### Dependence of the band gap of Ga2CuAuO4 (P-6m2) on pressure

At what pressure does Ga2CuAuO4 (P-6m2) have a band gap of 0.330 eV, within 0.006 eV? Calculations with LDA in GPAW 26.7.0 answer this. All structures were first relaxed with PBEsol. The data cover the settings 0, 3, 6 and 9 GPa and no others.

The first run, at 0 GPa, gives 0.247 eV. Too low a value at the very first setting, which lies at one end of the range, leaves settings on one side only. Of these, 3 GPa is tried next and gives 0.291 eV. A straight line through the last two runs reaches the target at about 5.7 GPa. The nearest available setting is 6 GPa, which gives 0.331 eV. That result meets the target of 0.330 eV within the tolerance, so no further runs are needed.